Target: a minimum direct gap of 5.295 eV for Si2N2O (Cmc2_1), within 0.030 eV. The biaxial strain in the (010) plane is varied in PBEsol runs with VASP. Calculations can be done at -3, -2, -1 and 0 % and at no other settings.

At 0 %, the first run gives 4.936 eV.

The opening run took the outermost setting and fell short of the target. This leaves a single direction open. Moving to -2 % gives 5.276 eV.

The target, 5.295 eV, is reached within tolerance, so the search ends here after two runs.